For ZnSO4 (F-43m), the pressure is to be found at which the band gap comes to 4.983 eV ± 0.030 eV. Each setting is calculated with PBEsol in VASP 6.6.1. Within this protocol, a run can be made at each of 0, 1.5, 3, 4.5 and 6 GPa, and at no setting outside this list.

A first calculation at 1.5 GPa returns 4.697 eV.

A second run at 0 GPa is needed, as the value is too low and one point alone cannot show which way to go. It yields 4.519 eV.

A linear estimate from the last two points puts the target near 3.9 GPa, so the run is made at 4.5 GPa, the closest setting available, and gives 4.993 eV.

The result lies close enough to the target of 4.983 eV, and the search stops after three runs.